**Choosing a crystal with a set volume per atom from a group of crystals that contain cobalt**

Among 11 crystals that contain cobalt, the aim was to find one with a volume per atom of 12.6 Å³, within 0.2 Å³. Each candidate was calculated separately with PBEsol in VASP 6.6.1.

The known mean atomic mass of the candidates is listed in the next table.

```
candidate            mean atomic mass (u)
Y2CoAgBi2 (R3m)                       127
CoMo3 (Pm-3n)                          87
TiTa2Co8W (P3m1)                       89
FeCo (Cmm2)                            57
CoNi2PtRu4 (P4/mmm)                    97
MnFe2Co (Immm)                         56
Co6NiRu (Pm)                           64
BaZrCo2O6 (P4/mmm)                     44
CoPt (Imm2)                           127
Al4Co3 (C2/m)                          41
CoW5 (Cmmm)                           163
```

Earlier results for crystals that contain cobalt showed that those with a higher mean atomic mass mostly had a larger volume per atom, and this was used to guide the choice of candidates. The search began with CoPt. Its volume per atom came out as 12.9 Å³. This was too high, so a crystal with a lower mean atomic mass was chosen next: CoNi2PtRu4, whose mean atomic mass was 97 u. It gave 12.5 Å³. The result was within the tolerance, so this crystal was the one looked for.